This memo records a search among 12 crystals of space group P-3m1 for a density of 7.608 g/cm³ within 0.200 g/cm³, calculating one candidate at a time with PBE in VASP.

For guidance, the already known mean atomic mass of the candidates is tabulated below.

| candidate | mean atomic mass (u) |
|---|---|
| HfGe | 125.6 |
| Al3Ga4InO12 | 33.3 |
| Pt2Ge3 | 121.6 |
| Hf2NbO6 | 60.7 |
| ZrHfIn2Si2 | 92.6 |
| ZnPb2S3 | 96.0 |
| K2CoNiO4 | 32.5 |
| Zr2TiC3 | 44.4 |
| ZrAlN2 | 36.6 |
| In3CuAu2Sn6 | 126.2 |
| Ga3Ni2 | 65.3 |
| BaSrMg4Bi4 | 115.8 |

Among crystals of space group P-3m1, mean atomic mass and density mostly rise together in earlier results: a higher mean atomic mass goes with a higher density. The search uses this. ZrHfIn2Si2 is calculated first. Its density is 7.887 g/cm³. The last value is too high. Moving to a lower mean atomic mass, the next candidate is Ga3Ni2, with 65.3 u. It gives 7.659 g/cm³. This crystal satisfies the requirement, so no further candidates are checked. Total: two runs.